The aim is to find the biaxial strain in the (10-10) plane that brings the density of InAlN2 (P3m1) to 5.430 g/cm³ within 0.010 g/cm³. We calculate this with LDA in SIESTA. We compute this quantity only at -2, -1, 0, +1 and +2 %.

A first calculation at 0 % gives 5.560 g/cm³.

Because stretching a crystal usually lowers its density and the present value is too high, we choose +2 % as the next setting. It gives 5.426 g/cm³. This result lies within the tolerance, and the search ends.